# Screening refractive indices of crystals that contain oxygen

Goal: find, among 11 crystals that contain oxygen, a crystal whose refractive index is 1.937 within 0.020. Calculations use r2SCAN+D3(BJ)-ATM in the unnamed code, one candidate at a time. The geometries used here come from an earlier relaxation with r2SCAN.

The table below collects the minimum direct gap of each candidate, known from previous calculations.

| candidate | structure | minimum direct gap (eV) |
|---|---|---|
| Sc2SiGeO7 | Cm | 5.2 |
| Sc2AlInO6 | R3 | 4.6 |
| Mg2GeSnO6 | C2/m | 3.2 |
| SiO2 | C222_1 | 6.3 |
| BaCdSO | Cmcm | 2.2 |
| In2SiGeO7 | Cm | 3.2 |
| HfTiO4 | Pmc2_1 | 3.5 |
| Si2GeSnO8 | P1 | 3.9 |
| HfTi3O8 | C222 | 2.7 |
| MgHfIn2O6 | P-3m1 | 1.9 |
| HfSi3O8 | C222 | 5.7 |

For crystals that contain oxygen, past results show a larger minimum direct gap usually together with a lower refractive index. Candidates are picked accordingly. The search starts with SiO2, whose refractive index comes out at 1.467. Below target, so the next pick is HfTiO4, whose minimum direct gap, 3.5 eV, is smaller. Result: 1.854. The two most recent results, joined by a straight line, point to a minimum direct gap of roughly 2.9 eV. HfTi3O8, with 2.7 eV, is the nearest remaining candidate, and its calculation gave 2.329. The result lies above the target, so the search moves to a larger minimum direct gap. Mg2GeSnO6, at 3.2 eV, gives 1.932. Found it. This crystal meets the tolerance after four runs.